Goal: one of 9 point defects in crystals that contain sulfur with a change in volume per atom of 1.0 %, within 0.1 %. Candidates are calculated singly with PBE+D3(BJ) in the unnamed code. I list below the known distance to the site's neighbours of the candidates, as obtained in earlier calculations.

<table>
<tr><th>candidate</th><th>crystal structure</th><th>defect</th><th>mean distance to neighbours (Å)</th></tr>
<tr><td>TaMoTeS3</td><td>P3m1</td><td>In-doped, cell of 24 atoms</td><td>2.600</td></tr>
<tr><td>WMoS4</td><td>P-3m1</td><td>Re-doped, cell of 48 atoms</td><td>2.391</td></tr>
<tr><td>ReMo3S8</td><td>Pmm2</td><td>12.5% Br</td><td>2.660</td></tr>
<tr><td>NbWSeS3</td><td>P3m1</td><td>V-doped, cell of 24 atoms</td><td>2.436</td></tr>
<tr><td>GaIn3Se2S2</td><td>P3m1</td><td>P-doped, cell of 32 atoms</td><td>2.510</td></tr>
<tr><td>Ga3InS4</td><td>P3m1</td><td>Cd-doped, cell of 32 atoms</td><td>2.521</td></tr>
<tr><td>NbWSe2S2</td><td>P3m1</td><td>12.5% Bi</td><td>3.022</td></tr>
<tr><td>TaWSe3S</td><td>P3m1</td><td>P-doped, cell of 24 atoms</td><td>2.442</td></tr>
<tr><td>Hf4SeS7</td><td>P3m1</td><td>As-doped, cell of 36 atoms</td><td>2.642</td></tr>
</table>

In earlier results for point defects in crystals that contain sulfur, the change in volume per atom was mostly larger when the distance to the site's neighbours was larger. This guides the search.

For Cd-doped Ga3InS4, the first candidate, the change in volume per atom comes out as −1.2 %.

Below the target. A crystal with a larger distance to the site's neighbours comes next, ReMo3S8 with 12.5% Br with 2.660 Å, giving 2.9 %.

Drawing a straight line through the last two points, I expect the target near a distance to the site's neighbours of 2.596 Å. I take In-doped TaMoTeS3, at 2.600 Å the nearest one left, and get 2.5 %.

No untried candidate has a distance to the site's neighbours in the window from 2.521 Å to 2.600 Å, which is where the results and the search rule point. I therefore end the search after three runs. The nearest value came from In-doped TaMoTeS3: 2.5 %.